For CuInS2 (P-4m2), the share of S replaced by Se required to bring the refractive index at 589 nm to 3.10, within 0.02, was established by a series of r2SCAN (shifted to the HSE06 gap) calculations with VASP. The search is limited to the values 0, 12.5, 62.5 and 87.5 %, at which calculations can be performed.

The first calculation, performed at 62.5 %, yielded 3.04. A second run at 87.5 % was made to determine the direction, since the first value was too low. It yielded 3.10. This result agrees with the target within the tolerance, so that no further runs were required.